This search targets an in-plane stress of 8.369 GPa, within 0.900 GPa, for ScN (rock salt). The variable is the biaxial strain in the (001) plane, and PET-OMat-S calculations in UPET supply each value. We restrict the runs to -3, -1.5, +1.5 and +3 %, and no intermediate settings are computed.

The first run, at -1.5 %, gives -6.962 GPa. The search now has a value that is too low. Because more stretching needs more tensile stress, it turns to +3 %, and this run produces 10.479 GPa.

The target lies between the results at -1.5 % and +3 %, so the next run is at +1.5 %, between them. It gives 5.738 GPa. The target of 8.369 GPa falls between the results for +1.5 % and +3 %, and no setting lies between these two. Neither result is within the tolerance. The best available choice is +3 %, with 10.479 GPa, while a straight line between the two results reaches the target at about +2.3 %.